Calculations with PBE in VASP were made, one candidate at a time, to find which of 8 crystals of 5 elements had an effective electron mass of 0.18 mₑ within 0.02 mₑ.

Values of the band gap from earlier calculations are given below for all candidates.

```
candidate            band gap (eV)
Y3ZnTlAsP3 (R3m)             0.998
MgZnCd2Sn4O12 (R3)           1.339
ZnBe3TeSe2S (Cm)             1.745
Al3GaIn2P5N (P31m)           0.647
YSc4Al4InN10 (P-1)           1.004
Zn3CdTe2SeS (Pmm2)           0.684
Li2Ga2SiGe3O12 (P1)          3.071
BaSrPb2S4O16 (Pm)            4.309
```

Earlier results for crystals of 5 elements showed that those with a larger band gap mostly had a larger effective electron mass. This guided the choice of candidates.

The calculation for Y3ZnTlAsP3, taken first, gave 0.73 mₑ.

Since the value exceeded the target, Al3GaIn2P5N, with its smaller band gap of 0.647 eV, was taken next, giving 0.18 mₑ.

This was the crystal that was sought, and the search stopped after two runs.